The search covers 10 crystals that contain indium and stops at one whose effective hole mass is 2.733 mₑ, within 0.100 mₑ. Calculations use LDA in VASP, one candidate per run.

Values of the minimum direct gap, known from earlier calculations, are available for every candidate:

```
candidate,minimum direct gap (eV)
In2Cd3GeO8 (Cm),0.553
InAsO4 (Cmcm),1.796
AlInO3 (R3c),2.570
Sc3AlInN5 (R3m),1.507
Al3In2As5 (R3m),0.571
InBN2 (R3m),0.940
In6AsP5 (P-4m2),0.403
Al2GaInN4 (P-42m),2.079
ScInN2 (P4/mmm),0.974
GaIn7As2P6 (Pm),0.357
```

The choice of candidate follows a trend from earlier results for crystals that contain indium: where the minimum direct gap is larger, the effective hole mass is mostly larger as well.

For Al2GaInN4, the first candidate, the result is 0.516 mₑ. Too low. The next candidate, AlInO3, has a larger minimum direct gap of 2.570 eV and gives 2.716 mₑ. The result is close enough to the target, and the search stops at this crystal.